Using PBEsol in VASP, I looked for the biaxial strain in the (001) plane that brings the maximum atomic spin moment of Fe2PtRu (P4/mmm) to 2.497 μB, to within 0.007 μB. Keep in mind that we can run it at -0.5, 0, +0.5 and +1 %, and at no other setting.

At 0 %, the first calculation gave 2.509 μB. This is above the target, but a single run doesn't show which way to move. A second run at +1 % gave 2.574 μB. The result moved away from the target, so I went to the other side, to -0.5 %, which gave 2.475 μB. The two neighbouring settings -0.5 % and 0 % give results on either side of 2.497 μB, and neither is within the tolerance. The better of them is 0 %, with 2.509 μB. A straight line between the two results meets the target at about -0.18 %, which falls between the available settings.

For reference, this is the full list of runs, in the same order as they were carried out.

```
strain (%)  max. spin moment of an atom (μB)
0                                      2.509
1                                      2.574
-0.5                                   2.475
```